Calculations with PBEsol in GPAW 26.7.0 are performed on one candidate at a time to find which of 11 crystals that contain bromine has a band gap of 1.95 eV, within 0.10 eV. As a starting point, the formation energy of each candidate, as determined in earlier calculations, is shown below.

```
candidate,structure,formation energy (eV/atom)
Cs3ZnBr5,I4/mcm,-1.6757
Sc2BiBrO4,P4/mmm,-2.4657
Cs2Pb2BrCl5,Cmmm,-1.5317
In4BrCl3,P4/mmm,-0.7423
Cs2LiBiBr6,P4/mmm,-1.4428
KBaI2Br,P4/mmm,-1.7917
KHfPBr2,P-6m2,-1.2178
K2AgBr3,P-3m1,-1.3440
Cs2GeSnBr6,P4/mmm,-1.3121
Tl3IBr2,P-6m2,-0.8164
Y3InAs2Br6,Fmmm,-1.2863
```

For crystals that contain bromine, it is known from earlier results that the band gap is mostly smaller where the formation energy is higher. This relation served as a guide in the search. Calculation of Cs3ZnBr5 as the first candidate yields 3.71 eV. To lower the result, a crystal with a higher formation energy is selected: KHfPBr2 (-1.2178 eV/atom). Its calculation yields 0.47 eV. From a straight line through the last two points, the target is expected near a formation energy of -1.4270 eV/atom. Among those remaining, Cs2LiBiBr6 (-1.4428 eV/atom) is nearest, and its calculation gives 0.64 eV. The value is too low, and Cs2Pb2BrCl5, having a lower formation energy of -1.5317 eV/atom, is therefore examined. It gives 1.78 eV. No further crystal was identified. From the results obtained so far and the rule used to guide the search, the desired crystal is expected to have a formation energy between -1.6757 eV/atom and -1.5317 eV/atom, yet none of the remaining candidates falls in this interval. The closest value was found for Cs2Pb2BrCl5, at 1.78 eV.